The task is to find a crystal with a linear thermal expansion coefficient at 300 K of 17 ×10⁻⁶/K among 13 crystals of space group P4/mmm. A result within 1 ×10⁻⁶/K counts. We run r2SCAN in VASP 6.6.1, one candidate at a time.

From earlier calculations, we have the following values of shear modulus.

| candidate | shear modulus (GPa) |
|---|---|
| K2NiCl4 | 10 |
| TiAl | 78 |
| K2PdCl4 | 9 |
| CaPbF4 | 33 |
| SrAgO2 | 54 |
| TaPt | 125 |
| NiIrSi4 | 56 |
| MnFe | 164 |
| SrAuO2 | 49 |
| TiAlN2 | 197 |
| TaPd | 78 |
| CaCdF4 | 39 |
| TaRh | 87 |

We can use a trend seen in crystals of space group P4/mmm. Those with a higher shear modulus mostly have a smaller linear thermal expansion coefficient at 300 K.

Candidate one is K2NiCl4, with a result of 35 ×10⁻⁶/K. Too high, so the next pick has a higher shear modulus. That is TaPt, at 125 GPa, and it comes out at 7 ×10⁻⁶/K. A linear estimate gives a shear modulus of about 84 GPa. We choose TaRh, whose shear modulus of 87 GPa is the closest remaining. The calculation gives 8 ×10⁻⁶/K. To bring the value up, the next candidate has a lower shear modulus: CaCdF4 (39 GPa). The result is 16 ×10⁻⁶/K. So this is the crystal that matches the target of 17 ×10⁻⁶/K. The search ends.